We look for the biaxial strain in the (001) plane that brings the static permittivity of Ba2SnO4 (I4/mmm) to 22.48, allowing a tolerance of 0.20. The calculations use PBEsol in VASP. Since calculations could be done at -1.6, -0.8, 0, +0.8 and +1.6 % only, the question must be answered among these values.

The first run, at 0 %, gives 19.79. This is too low, and a single run does not tell us which way to move, so a second run is made at −0.8 %. It gives 18.87.

The linear estimate from the last two runs is about +2.34 %. The nearest setting we can use is +1.6 %, giving 22.49. The result is therefore acceptable and no further runs are needed.